We search for the biaxial strain in the (001) plane at which the mean nearest-neighbour distance of BaPtGe (P2_13) reaches 2.668 Å within 0.001 Å, computing each run with PBEsol in VASP. The setup permits runs at -3, -2, -1 and 0 %. No intermediate or further settings enter the calculation.

We begin with a run at 0 %. It gives 2.676 Å. The current value is too high. Since stretching a crystal usually moves its atoms apart, the search moves to -1 %, which gives 2.672 Å. From a linear estimate through the last two points, the target lies at about -2.0 %. At the nearest setting, -2 %, we find 2.668 Å. We accept -2 %, which gives 2.668 Å and thus meets the target after three runs.